# Finding the biaxial strain in the (001) plane that gives Al2AsP (Cm) its target mean nearest-neighbour distance

This search fixes the biaxial strain in the (001) plane for which Al2AsP (Cm) reaches a mean nearest-neighbour distance of 2.3878 Å, give or take 0.0020 Å. Calculations: PET-OMat-S, UPET 0.3.1. We can run the calculations only at -1.6, -0.8, 0, +0.8 and +1.6 %.

Starting point +0.8 %. Result: 2.4160 Å.

The value so far is too high. Since stretching a crystal usually moves its atoms apart, the next run moves to 0 %, which gives 2.4087 Å.

From the last two runs a straight line gives roughly -2.29 %. We take -1.6 % as the nearest setting. Result: 2.3868 Å.

That lies close enough to 2.3878 Å, and the search ends after three runs.

The following table collects the runs above in chronological order.

| strain (%) | mean nearest-neighbour distance (Å) |
|---|---|
| 0.8 | 2.4160 |
| 0 | 2.4087 |
| -1.6 | 2.3868 |